I search for the pressure that brings the lattice parameter c of Si4GeC5 (Cm) to 7.5591 Å ± 0.0080 Å, calculating with PBE in GPAW. Available settings: 0, 4, 8 and 12 GPa. Calculations at other settings are not possible.

I start at 4 GPa and obtain 7.6290 Å. Result so far: too high. It is known that pressure usually shortens the lattice parameters, which points to 8 GPa. That run gives 7.5849 Å. A linear estimate from the two latest runs gives about 10.3 GPa. The closest setting I can use is 12 GPa. It gives 7.5439 Å. The search ends without a match. Results for 8 GPa and 12 GPa, adjacent settings, fall on either side of 7.5591 Å, and both are outside the tolerance. 12 GPa comes closest at 7.5439 Å. Interpolating linearly between them, I estimate the target setting at about 10.5 GPa.